We sought the share of P replaced by As at which the lattice parameter b of AlGa2P3 (Cc) reaches 6.90 Å, within 0.01 Å, using PBEsol+D3 calculations in GPAW. Runs can be carried out only at 0, 16.7, 50, 83.3 and 100 %, with no intermediate settings.

At 0 %, the initial run returns 6.66 Å. With the first run placed at one end of the range of settings and its result too low, all remaining candidates lie on a single side. Among them, 16.7 % comes next, and it gives 6.70 Å. The value approaches the target but does not yet reach it. Going further, to 83.3 %, gives 6.86 Å. The linear estimate based on the last two runs is about 100 %, and the closest setting that can be used, 100 %, gives 6.91 Å. This agrees with the target of 6.90 Å within the tolerance, and the search therefore ends here.